Among 9 crystals with the zinc-blende structure, one is sought whose longitudinal speed of sound lies within 0.10 km/s of 3.65 km/s. Each candidate is calculated in turn with r2SCAN in GPAW.

The candidates with their known mean atomic mass are as follows.

```
candidate  mean atomic mass (u)
CuSe                       71.3
HgTe                      164.1
CuI                        95.2
InSb                      118.3
BAs                        42.9
GaAs                       72.3
GaP                        50.3
GaSb                       95.7
CdTe                      120.0
```

Among crystals with the zinc-blende structure, earlier calculations indicate that a higher mean atomic mass usually goes with a lower longitudinal speed of sound, and the search is guided accordingly.

1. The first candidate is CdTe, and its longitudinal speed of sound comes out at 3.25 km/s.
2. Too low. Moving to a lower mean atomic mass, the search takes GaSb, whose mean atomic mass is 95.7 u, and obtains 4.28 km/s.
3. A straight line through the last two results puts the target at a mean atomic mass of about 110.6 u. Of the remaining candidates, InSb (118.3 u) comes nearest, and it gives 3.66 km/s.

The crystal sought has thus been found, and the search is complete.